Search for a given minimum direct gap among crystals that contain indium

Which of 9 crystals that contain indium has a minimum direct gap of 0.40 eV, within a tolerance of 0.10 eV? To answer this, the minimum direct gap is computed for each candidate in turn with HSEsol in the unnamed plane-wave code. Prior to these calculations, the structures were relaxed with r2SCAN. The candidates and their known values of the mean atomic mass are presented in the following table.

| candidate | structure | mean atomic mass (u) |
|---|---|---|
| GaIn5As6 | P31m | 91.1 |
| Y2Sc2Ga2InN7 | Imm2 | 44.3 |
| CsInMoS4 | F-43m | 67.4 |
| AlInCu2O4 | P-3m1 | 41.6 |
| GaIn3Te4 | I-42m | 115.6 |
| GaIn5N6 | P31m | 60.7 |
| Sc4AlInN6 | C2/m | 33.8 |
| ScAl2InN4 | P4/mmm | 33.7 |
| AlInBN3 | P3m1 | 32.4 |

For crystals that contain indium, the minimum direct gap has been found in most cases to decrease as the mean atomic mass increases, which informs the selection of the next candidate.

The initial candidate, GaIn5N6, gives a value of 0.91 eV. As the result is too high, CsInMoS4 is chosen next, its mean atomic mass of 67.4 u being higher. It produces 1.84 eV. The result for CsInMoS4 moved away from the target, contrary to the rule of thumb, which shows that the mean atomic mass does not determine the outcome alone. The search continues nonetheless. As the result is too high, GaIn3Te4 is chosen next, its mean atomic mass of 115.6 u being higher. It produces 0.28 eV. Since the value falls short of the target, the search turns to a crystal with a lower mean atomic mass, namely GaIn5As6 (91.1 u). The result is 0.37 eV. The result matches the target of 0.40 eV, so this crystal is the one sought, found after four runs.